**Screening crystals of space group R3 for a set value of mean nearest-neighbour distance**

Candidates from a set of 13 crystals of space group R3 are calculated in turn, with PET-MAD-S 1.6 in UPET, until one has a mean nearest-neighbour distance within 0.0300 Å of 2.7687 Å. The table gives the known mean atomic mass for every candidate.

```json
[
  {"candidate": "SnC7", "mean atomic mass (u)": 25},
  {"candidate": "In8AsP7", "mean atomic mass (u)": 76},
  {"candidate": "Ru4SiSn3", "mean atomic mass (u)": 99},
  {"candidate": "Ta3W4", "mean atomic mass (u)": 183},
  {"candidate": "Y2GaInO6", "mean atomic mass (u)": 46},
  {"candidate": "NaLiVBiO6", "mean atomic mass (u)": 39},
  {"candidate": "In7As6P", "mean atomic mass (u)": 92},
  {"candidate": "Cd2WGeO6", "mean atomic mass (u)": 58},
  {"candidate": "Li2HfWSe6", "mean atomic mass (u)": 85},
  {"candidate": "Li2TaNbS6", "mean atomic mass (u)": 48},
  {"candidate": "Co3NiSi4", "mean atomic mass (u)": 43},
  {"candidate": "Mg3SeS2", "mean atomic mass (u)": 36},
  {"candidate": "Mg5ZnSe6", "mean atomic mass (u)": 55}
]
```

For crystals of space group R3, earlier results indicate that the mean nearest-neighbour distance is mostly larger where the mean atomic mass is higher. This serves as a guide.

1. For the first candidate, Co3NiSi4, the calculated mean nearest-neighbour distance is 2.2917 Å.
2. To raise the value, a candidate with a higher mean atomic mass is taken: Ru4SiSn3, at 99 u. The result is 2.5076 Å.
3. A linear estimate places the target at a mean atomic mass of about 167 u. Among those not yet calculated, Ta3W4 comes closest with 183 u. It yields 2.7490 Å.

This is the crystal sought. The search ends after three runs.